**Choice of pressure for a set lattice parameter a of Ge2Pb3Se5 (R-3m)**

Which pressure gives Ge2Pb3Se5 (R-3m) a lattice parameter a of 4.095 Å? The tolerance is 0.002 Å. Runs with PBEsol in Quantum ESPRESSO settle this. Each run must use one of the settings 0, 0.5, 1, 1.5 and 2 GPa.

A first calculation at 0 GPa yields 4.143 Å. The value so far is too high. It is known that pressure usually shortens the lattice parameters. The next setting is chosen on the side this points to. That setting is 1 GPa. It gives 4.119 Å. A linear estimate from the last two runs puts the target near 2.00 GPa. The run is made at 2 GPa, the closest setting. The result is 4.096 Å. The result matches the target of 4.095 Å within the tolerance. The search stops after three runs.